To locate the shear strain between [001] and [010] giving a mean nearest-neighbour distance of 2.5417 Å (within 0.0007 Å) for NiCu2Sn (Pm), a series of LDA calculations was run in VASP. The grid of settings comprised 0, +1.5, +3 and +4.5 % only.

The first run, at 0 %, gave 2.5489 Å. The starting run was made at the end of the available range, and its value was too high. Only settings on one side were left, and +3 % was tried next. It gave 2.5413 Å.

The value was within the tolerance, and the search was complete after two runs. An interpolation of the results indicated that exactly 2.5417 Å would be obtained at roughly +2.84 %.